This search looked for the biaxial strain in its plane that brought the band gap of GaS (single layer) to 1.475 eV, within 0.050 eV, using PW91 calculations in FLEUR. All crystal structures came from an earlier relaxation with PBE. Runs were possible only at 0, +1.2, +2.4 and +3.6 %.

A first run was made at 0 %, giving 2.161 eV. Because the first run had already used an extreme setting and its value was too high, the search could only move in one direction. The next run used +1.2 %, which gave 1.877 eV.

A linear estimate from the last two runs put the target at about +2.9 %, so the next run was at +2.4 %, the closest setting available. It gave 1.609 eV. The direction was right, but the target was not yet reached, so +3.6 % came next and gave 1.353 eV. Between the adjacent settings +2.4 % and +3.6 %, the result passed through 1.475 eV without either value landing within the tolerance. The recorded best was +3.6 %, with 1.353 eV. On a straight line between the two results, the target would be reached at about +3.0 %.